# Which strain along [001] under uniaxial stress gives Mg4Zn3O7 (Cm) the uniaxial stress I want

To find the strain along [001] under uniaxial stress at which the uniaxial stress of Mg4Zn3O7 (Cm) comes to 4.421 GPa, give or take 0.800 GPa, I did a series of PBEsol runs in VASP. I have -3, -1.5, +1.5 and +3 % to choose from when setting up runs, and nothing in between.

The first run, at -3 %, gives -8.407 GPa. The result so far is too low. Since more stretching needs more tensile stress, I moved to -1.5 %, which gives -4.236 GPa. A straight line through the last two runs reaches the target at about +1.6 %. The nearest setting available is +1.5 %, which gives 4.272 GPa. This meets the target of 4.421 GPa within the tolerance, and I stopped after three runs.